## Choice of pressure for a target density in NiPb2N2 (I4/mmm)

The pressure at which the density of NiPb2N2 (I4/mmm) equals 9.511 g/cm³, to within 0.090 g/cm³, is found by calculations in VASP 6.6.1 with rev-vdW-DF2. Admissible settings: 0, 4, 8 and 12 GPa. No intermediate values can be computed.

A first calculation at 8 GPa returns 10.820 g/cm³. With the value too high, the next setting is chosen on the side indicated by physics: pressure raises the density. This gives 4 GPa, with the result 10.221 g/cm³. The linear estimate from the last two runs is about -0.7 GPa. The next run is at the nearest setting, 0 GPa, and gives 9.551 g/cm³. This meets the target 9.511 g/cm³ within the tolerance. The search ends, having taken three runs.